The aim is to find, among 10 crystals of space group I-4 that contain selenium, one whose effective electron mass is 0.113 mₑ to within 0.008 mₑ. Each candidate is calculated in turn with HSE06, using VASP. Below is the minimum direct gap of each candidate, as found in earlier calculations.

```
candidate	minimum direct gap (eV)
In4SeC2S	1.3
Ga4SeC2S	2.2
Cu2HgSnSe4	0.4
CdAgAuSiSe4	1.0
AlAg2BSe4	2.4
Al4SeC2S	2.3
LiCdAgSiSe4	2.3
CdCuAgSiSe4	1.4
Na2AlBSe4	3.7
AlAu2BSe4	1.3
```

Among crystals of space group I-4 that contain selenium, a larger minimum direct gap has mostly gone with a larger effective electron mass in earlier results. We use that to guide the choice. Our first calculation is for LiCdAgSiSe4 and gives 0.195 mₑ. The value lies above the target, and CdCuAgSiSe4, whose minimum direct gap of 1.4 eV is smaller, is tried next. The result is 0.137 mₑ. A linear estimate based on the last two results gives a minimum direct gap of roughly 1.0 eV. Among those left, CdAgAuSiSe4 is closest at 1.0 eV. Its result is 0.109 mₑ. With that, the crystal we were after is found, after three runs.